Matching a set elastic constant C11 within a group of crystals that contain oxygen

Among 15 crystals that contain oxygen, one with an elastic constant C11 of 113.31 GPa (tolerance 10.00 GPa) is sought. Each candidate is calculated in turn with SevenNet-l3i5 in SevenNet.

Earlier calculations give the formation energy of each candidate:

| candidate | formation energy (eV/atom) |
|---|---|
| YAlO3 (cubic perovskite) | -3.1935 |
| Ca6SiGeO2 (P4/mmm) | -1.5222 |
| NaYSi2O6 (P4/mmm) | -2.6706 |
| Rb3As5O9 (P31m) | -1.4406 |
| LaTa2AgO7 (P4/mmm) | -2.5604 |
| NaCuRe2O8 (I-4) | -1.4702 |
| LaGd2YO6 (P3m1) | -3.4376 |
| TiIrO4 (I-4m2) | -1.7213 |
| HgBiO2 (P6_3/mmc) | -0.6325 |
| KBrO4 (I4_1/a) | -0.3941 |
| ZrNbO4 (R-3m) | -2.7415 |
| CuScO2 (R-3m) | -2.3752 |
| ThSeO (P4/nmm) | -2.9183 |
| Zn4SiGeO8 (P3m1) | -1.6746 |
| AlGaAu2O4 (P-3m1) | -1.5268 |

Among crystals that contain oxygen, a higher formation energy has mostly gone with a lower elastic constant C11 in earlier results, and the choice follows this.

The first candidate is ThSeO, with an elastic constant C11 of 202.99 GPa. Too high. Next is CuScO2, whose formation energy is higher (-2.3752 eV/atom). Result: 177.41 GPa. Too high, hence TiIrO4, with formation energy -1.7213 eV/atom, which is higher. It gives 143.37 GPa. A linear estimate places the target near a formation energy of -1.1439 eV/atom. Of the remaining candidates, Rb3As5O9 (-1.4406 eV/atom) is closest and yields 22.80 GPa. The last two results, joined by a straight line, point to a formation energy near -1.6513 eV/atom. Zn4SiGeO8, at -1.6746 eV/atom, comes nearest and gives 115.84 GPa. The result meets 113.31 GPa within the tolerance, and this crystal is the one looked for.